**Ionisation energy of SiO2 (rutile) as a function of thickness of a film with (100) faces**

We search for the thickness of a film with (100) faces that brings the ionisation energy of SiO2 (rutile) to 8.982 eV. The tolerance is 0.010 eV. All runs use PBE in CP2K 2026.2. Calculations can be done for 4.2, 8.5, 12.7 and 16.9 Å and for no other setting.

A run at 12.7 Å comes first. It gives 8.911 eV. The value is below the target. The direction is not yet known, so a second run follows at 4.2 Å. It gives 9.170 eV. The target lies between the results at 4.2 Å and 12.7 Å. The next run is at 8.5 Å, between the two. It gives 8.983 eV. This is within the tolerance of the target, 8.982 eV. The search ends here, after three runs.